Screening crystals of space group Pm-3m that contain sulfur for a target volume per atom

This search aimed to find, among 14 crystals of space group Pm-3m that contain sulfur, one whose volume per atom came within 0.600 Å³ of 27.879 Å³. Each candidate was calculated in turn with PET-MAD-S 1.6 using UPET. Each candidate's mean atomic mass was available in advance and is shown in the table below.

\begin{tabular}{lr}
\hline
candidate & mean atomic mass (u) \\
\hline
Pb4SeS3 & 125 \\
Ge4TeS3 & 64 \\
Pb4Te3S & 155 \\
Ge4Te3S & 88 \\
Ca4SO3 & 30 \\
S & 32 \\
Y4PS3 & 60 \\
SrCa3S4 & 42 \\
Lu4SeS3 & 109 \\
Sn4Se3S & 93 \\
Ba3SrS4 & 78 \\
In4SeS3 & 79 \\
Sn4SeS3 & 81 \\
In4Se3S & 91 \\
\hline
\end{tabular}

Among crystals of space group Pm-3m that contain sulfur, earlier results had shown that a higher mean atomic mass was mostly accompanied by a larger volume per atom. I used this to choose the next candidate.

Starting with S, the volume per atom was found to be 17.065 Å³. As the result lay below the target, Lu4SeS3 was taken next for its higher mean atomic mass of 109 u, and it gave 20.054 Å³. To bring the value up, the search moved to a higher mean atomic mass: Pb4Te3S, with 155 u, gave 33.207 Å³. A linear estimate from the last two results put the target near a mean atomic mass of 136 u. The closest remaining candidate was Pb4SeS3 (125 u), which gave 27.468 Å³. It was thus the crystal the search had aimed at, and no further candidates were examined.